**Search for the share of Te replaced by Se that gives Li3TlTe3 (Pm-3m) the wanted shear modulus**

The aim is to find the share of Te replaced by Se at which Li3TlTe3 (Pm-3m) has a shear modulus of 14.91 GPa (within 0.40 GPa), using PET-MAD-S 1.6 calculations carried out with UPET. Only the settings 0, 33.3, 66.7 and 100 % were accessible in the calculations.

A value of 12.79 GPa is obtained in the first run, at 0 %. Here the opening run sat at a limit of the range and came out too low. The search therefore turns to the remaining side, where 33.3 % gives 14.91 GPa. With this value inside the tolerance, the search is complete.